# A search among crystals of space group P-3m1 for a chosen volume per atom

We look among 9 crystals of space group P-3m1 for one with a volume per atom of 12.653 Å³, within 0.500 Å³. The volume per atom is calculated with rSCAN in VASP, one candidate after another. As a guide, the following table lists the known mean atomic mass of each candidate.

```
candidate  mean atomic mass (u)
K2PdC2                       42
Lu2O3                        80
Ta2CN                        97
Sc2AlN3                      26
Zr2HfO6                      51
Sn3TeSe2                    107
Y2AlN3                       41
Ta2NbP3                      91
Sc2O3                        28
```

Earlier results for crystals of space group P-3m1 show that those with a higher mean atomic mass mostly have a larger volume per atom. We use this to guide the choice among the candidates.

Starting with Zr2HfO6, we obtain a volume per atom of 10.823 Å³. To raise the value, the next candidate is Lu2O3, with a higher mean atomic mass, namely 80 u. Its result is 12.746 Å³. Since the result falls within the tolerance, the search ends with this crystal.